# Search over number of layers for a chosen ionisation energy in GeSe (Pnma)

At which number of layers does the ionisation energy of GeSe (Pnma) come to 4.776 eV, within 0.001 eV? Calculations with HSE06@PBE in GPAW 26.7.0 are used to answer this. The structures used had previously been relaxed with rev-vdW-DF2. Calculations are available only at the following settings: 1, 2, 3 and 4 layers.

The first setting tried is 1 layer, and the value there is 4.683 eV. With the first value too low at an end of the available range, all remaining settings lie on one side of it. Next comes 2 layers, at which the result is 4.773 eV.

The last step went the right way but not far enough, so the next run is at 3 layers. It gives 4.776 eV. That is close enough to 4.776 eV, and no further runs are made. In total three runs were needed.